Problem: find one of 11 crystals of space group Pm with a bulk modulus of 52 GPa, allowing 5 GPa. Calculations use PET-MAD-S 1.6 in UPET, one candidate at a time.

The mean nearest-neighbour distance of each candidate is known from earlier calculations and is listed below.

```
candidate,mean nearest-neighbour distance (Å)
Pd3PtGe4,2.493
MgHg3SeS3,2.534
Ba4ClF7,2.623
Si5GeSnC5,1.955
Zn4TeSeS2,2.394
In3Ag3BiSb,2.835
BaCa7Pb16,3.255
Zr3HfSi4,2.579
PdPt3Si3Ge,2.446
Ga8Sb2As3P3,2.423
Mg3In3Si2,2.739
```

In earlier results for crystals of space group Pm, crystals with a larger mean nearest-neighbour distance mostly have a lower bulk modulus. This rule, which applies to crystals of space group Pm, directs the search.

The first candidate is Ga8Sb2As3P3. Its bulk modulus comes out as 64 GPa.

The value exceeds the target, so the choice moves to a larger mean nearest-neighbour distance. Pd3PtGe4 (2.493 Å) gives 123 GPa.

Pd3PtGe4 does not follow the expected trend, and its result lies further from the target. Factors other than the mean nearest-neighbour distance play a part. We continue. Since the result is above the target, I picked In3Ag3BiSb, with a larger mean nearest-neighbour distance of 2.835 Å. Its result is 51 GPa.

The condition is satisfied, and the search is complete after three runs.